Matching a target formation energy within crystals that contain tantalum

Among 10 crystals that contain tantalum, I want one whose formation energy is -0.4798 eV/atom, within 0.1000 eV/atom. I run r2SCAN in VASP 6.6.1, one candidate after another. Known volumes per atom of the candidates, from earlier calculations:

| candidate | structure | volume per atom (Å³) |
|---|---|---|
| Ta3Sb | Pm-3n | 18.351 |
| Ta2AlCN2 | Pm | 11.212 |
| TaS | WC type | 15.377 |
| Na2TaNbS6 | R3 | 21.532 |
| Hf3TaC4 | Pm-3m | 12.040 |
| TaAlO4 | P-4m2 | 9.837 |
| Na2TaNbO6 | P4mm | 12.379 |
| Ta2Nb3VN6 | P3 | 11.101 |
| Ta2WN3 | P-6m2 | 10.626 |
| Ta6CN2 | P312 | 13.465 |

Earlier results for crystals that contain tantalum show that those with a larger volume per atom mostly have a higher formation energy. I use this to choose candidates.

Starting with Ta6CN2: -0.9403 eV/atom.

Too low a result was obtained, and the next candidate, TaS, was picked for its larger volume per atom of 15.377 Å³. Its result is -0.7875 eV/atom.

Linear estimate: the target lies near a volume per atom of 19.227 Å³. The closest remaining candidate is Ta3Sb (18.351 Å³), which gives -0.1513 eV/atom.

The search did not find the crystal. I expect its volume per atom to be between 15.377 Å³ and 18.351 Å³, given the results so far and the rule that guided the search. No untried candidate lies in that window. The nearest was TaS, at -0.7875 eV/atom.